The task is to find the biaxial strain in the (001) plane at which Zn6Al3GaO12 (Cm) has a volume per atom of 10.58 Å³, within 0.01 Å³. Each trial is an r2SCAN calculation in VASP. The calculations can be carried out only at the following settings: -1, 0, +1 and +2 %.

The opening run is made at 0 %, and it returns 10.66 Å³. It is known that stretching a crystal usually gives it more volume. With the present result too high, that points us towards -1 %, and the calculation there gives 10.58 Å³. This is within the tolerance, so the search stops here.